## Search over pressure for a target density of LaIr3Si2 (P6/mmm)

Runs with r2SCAN in VASP 6.6.1 were carried out on LaIr3Si2 (P6/mmm) to find the pressure that gives a density of 12.833 g/cm³, within 0.020 g/cm³. Calculations can be carried out only at the following settings: 0, 2.5, 5 and 7.5 GPa.

A first run was made at 0 GPa, giving 12.682 g/cm³.

The value obtained so far is too low. Since pressure raises the density, the next run is made with 2.5 GPa, which gives 12.829 g/cm³.

The tolerance is met, so the search is ended here.